## Finding the strain along [010] under uniaxial stress that gives HfO2 (Pca2_1) a target minimum direct gap

At which strain along [010] under uniaxial stress does the minimum direct gap of HfO2 (Pca2_1) reach 4.499 eV, within 0.004 eV? I answer this with PBE calculations in VASP 6.6.1. Only the settings -2.4, -1.6, -0.8 and 0 % can be calculated here.

I start at 0 %, which gives 4.583 eV. At the extreme setting used first, the computed value is too high. The remaining settings lie on a single side, and -1.6 % is taken next. It gives 4.532 eV. A linear estimate from the last two runs puts the target near -2.64 %, so I run at -2.4 %, the closest available setting. It gives 4.500 eV. This falls within the tolerance, so I ended the search.